We look for the biaxial strain in the (0001) plane that gives Fe3Ni3Pt (R3m) an in-plane stress of -7.151 GPa, within 0.700 GPa. Each run is a PET-OMat-S calculation in UPET 0.3.1. Runs were possible at a fixed set of settings only. These were -2.4, -1.2, +1.2 and +2.4 %.

At -1.2 %, the calculation gives -1.608 GPa. It is known that more stretching needs more tensile stress. With the value too high, the search turns to -2.4 %. The result there is -7.534 GPa.

That meets the target of -7.151 GPa, so the search is over. An interpolation between the runs puts the exact value of -7.151 GPa at about -2.32 %.